### Worked example: a target effective electron mass among crystals that contain germanium

Task: search 13 crystals that contain germanium for an effective electron mass of 0.30 mₑ within 0.01 mₑ, running vdW-DF-C09 in SIESTA 5.4.2 for one candidate at a time.

Below, band gap for each candidate, taken from earlier calculations.

| candidate | structure | band gap (eV) |
|---|---|---|
| Sc2GeSb2Se7 | P-3m1 | 0.5 |
| CaGe4S5 | I4/mmm | 0.3 |
| Mg3ZnGe2O8 | R-3m | 2.1 |
| Ge4Se3S | Pm | 0.6 |
| ScGe2SbTe5 | P3m1 | 0.4 |
| Ca2TiGeN4 | I-4 | 2.7 |
| Ge3Pb5O8 | Imm2 | 0.7 |
| MgZnGeO4 | Imma | 1.8 |
| Ge2Sb2Te4S | R3m | 0.3 |
| Ge5SnN8 | Pm | 1.2 |
| ZrGe2SnO8 | C222 | 1.6 |
| HfGe5N8 | Pm | 1.4 |
| Hf3Ge3N8 | R3 | 1.1 |

For crystals that contain germanium, earlier results show that those with a larger band gap mostly have a larger effective electron mass, so the choice follows band gap. We start with Ca2TiGeN4: 1.02 mₑ. Too high, so the next pick has a smaller band gap: CaGe4S5, 0.3 eV, giving 0.11 mₑ. By a straight line through the last two points, the target needs a band gap near 0.8 eV. Ge3Pb5O8, with 0.7 eV, is closest among the rest and yields 0.30 mₑ. This is the crystal sought, found after three runs.